### Picking one of the films that contain arsenic to match an electron affinity

Target: electron affinity equal to 4.83 eV within 0.04 eV, among 14 films that contain arsenic. Method r2SCAN, code VASP, one candidate per run. The structures had been relaxed with PBEsol beforehand. Known band gaps from earlier calculations, per candidate:

| candidate | crystal structure | film | band gap (eV) |
|---|---|---|---|
| Ga4InSbAs4(11-20) | R3m | 4.1 Å | 1.676 |
| Ga2AsP(11-20) | R3m | 3.9 Å | 1.961 |
| Ga2AsN(11-20) | R3m | 7.2 Å | 0.759 |
| In3SbAsP(010) | Imm2 | 6.5 Å | 0.345 |
| Ga2In3As2P3(11-20) | R3m | 6.1 Å | 0.705 |
| Al2BiAs(11-20) | R3m | 8.5 Å | 0.882 |
| LiAsSe2(110) | C2/m | 16.2 Å | 0.313 |
| GaInAsP(11-20) | R3m | 8.1 Å | 1.474 |
| K4ZnAs2(11-20) | R-3m | 11.4 Å | 0.862 |
| Al3Ga2AsP4(010) | Cm | 7.8 Å | 1.545 |
| AlGa3As2P2(11-20) | R3m | 7.9 Å | 1.389 |
| Al2GaAs3(100) | I-4m2 | 8.0 Å | 1.377 |
| In5Sb2As3(110) | – | 11 Å, Sb at the surface | 0.714 |
| B2SbAs(11-20) | R3m | 3.5 Å | 1.293 |

For films that contain arsenic, previous results show a trend: larger band gap, mostly smaller electron affinity. The choice of candidates follows it.

Ga2AsN(11-20) first: 4.35 eV.

That is below target. Next is In3SbAsP(010), with a smaller band gap of 0.345 eV. Result: 4.52 eV.

Too low. Moving to a smaller band gap, I ran LiAsSe2(110) (band gap 0.313 eV) and got 4.82 eV.

This crystal meets the target within the tolerance. Total: three runs.